Search over strain along [010] under uniaxial stress for a target volume per atom of Cd2MoSiO7 (Cm)

The aim was to find the strain along [010] under uniaxial stress at which the volume per atom of Cd2MoSiO7 (Cm) reached 14.23 Å³, within 0.01 Å³. This was determined by calculations with MACE-MPA-0 in MACE 0.3.16. Only the settings -3, -2, -1 and 0 % were accessible to the calculations.

The initial setting was 0 %, for which 14.38 Å³ was obtained. The current value was too high, and because stretching a crystal usually gives it more volume, the search turned to the side this implied. At -1 % the result was 14.34 Å³. A linear estimate from the last two runs placed the target near -3.7 %. The run was made at the closest available setting, -3 %, and gave 14.23 Å³. This value satisfied the tolerance set for the target, and the search finished after three runs in total.